Finding the biaxial strain in the (100) plane that gives InAg (P4/mmm) a chosen strain normal to the plane

The question is at which biaxial strain in the (100) plane the strain normal to the plane of InAg (P4/mmm) reaches 1.8 %, within 0.2 %. Calculations with PBEsol in VASP 6.6.1 are used to answer it. Runs can be carried out at -1, -0.5, +0.5 and +1 %, and at no other setting.

Starting at +1 %, the calculation returns -2.2 %. Because a crystal that is stretched in a plane usually gets thinner across it, the search can respond to a value that is too low in a definite way. It continues with +0.5 %. That run gives -0.9 %. Drawing a straight line through the two latest points places the target near -0.54 %. The run is made at -0.5 %, the nearest available setting, and gives 1.0 %. A straight line through the last two runs reaches the target at about -0.92 %. The nearest available setting is -1 %, which gives 1.9 %. The target of 1.8 % is thus met within the tolerance. The search ends after four runs.